In this search, the setting that changes is the biaxial strain in the (0001) plane, and the goal is a minimum direct gap of 6.486 eV for Na2LiF3 (P-3m1), within 0.020 eV. All runs use PBE in VASP. Only the following settings can be computed: -2, -1, 0, +1 and +2 %.

We begin at +2 %, which gives 6.394 eV.

The first run already used a setting at one end of the available range, and its result came out too low. That leaves only settings on one side to try, so the next run uses +1 %. It gives 6.489 eV. The value now falls within the accepted range around the target, so the search is complete after two runs.